**The biaxial strain in the (0001) plane required for a prescribed volume per atom in HfTiSiC (R3m)**

At which biaxial strain in the (0001) plane does HfTiSiC (R3m) attain a volume per atom of 14.97 Å³ within 0.03 Å³? I address this question with r2SCAN in VASP. I could only run calculations at 0, +1.5, +3 and +4.5 %, so the answer is restricted to these settings.

I start at 0 % and obtain 14.31 Å³. At this point my result was too low. It is known that stretching a crystal usually gives it more volume, so the next setting I chose was +1.5 %, and it yielded 14.53 Å³. From a linear estimate based on the last two runs, I expect the target near +4.5 %. I run the closest available setting, +4.5 %, and obtain 14.97 Å³. This matches the target of 14.97 Å³ within the tolerance, so I stopped the search after three runs.